Using VASP 6.6.1 at the TPSS level, we search for the share of Nb replaced by W at which NbVC (P3m1) attains a mean nearest-neighbour distance of 2.057 Å, to within 0.002 Å. The settings considered here are limited to 0, 33.3, 66.7 and 100 %.

Starting at 66.7 %, we obtain 2.062 Å. With the result too high and only one point available, the trend cannot be inferred, so we also calculate at 100 %, obtaining 2.056 Å. As this matches 2.057 Å within the tolerance, the procedure is complete after two runs. Interpolation indicates that exactly 2.057 Å corresponds to roughly 94.5 %.